# Sheets that contain germanium: search for a set electron affinity

The target was an electron affinity of 4.683 eV, within 0.090 eV, among 13 sheets that contain germanium. Each candidate was calculated separately with MS2 in GPAW. Before these calculations, all structures had been relaxed using PBE.

Earlier calculations had already given the band gap of every candidate. These values were as follows.

\begin{tabular}{lr}
\hline
candidate & band gap (eV) \\
\hline
Ge2SeS & 1.451 \\
CrMoGe2Te6 & 0.353 \\
GeBiSbS4 & 1.124 \\
CrGeTe3 & 0.508 \\
SiGeSe2S2 & 0.350 \\
GeS & 1.876 \\
GeBiSbSe4 & 0.908 \\
GeSnSe4 & 0.467 \\
Ge4Se3S & 1.322 \\
GeSe & 1.226 \\
Ge4SeS3 & 1.640 \\
GeSnSe2S2 & 0.516 \\
GeBrN & 1.734 \\
\hline
\end{tabular}

For sheets that contain germanium, earlier results showed that the electron affinity was mostly smaller where the band gap was larger. The search made use of this.

Ge2SeS was calculated first and gave 3.354 eV.

The result fell short of the target, and GeSnSe2S2, whose band gap was 0.516 eV, was chosen for its smaller band gap. It gave 5.588 eV.

A straight line through the last two results put the target at a band gap of about 0.895 eV. Of the remaining candidates, GeBiSbSe4 (0.908 eV) came nearest and gave 4.759 eV.

This crystal was the one sought, and no further candidates were examined.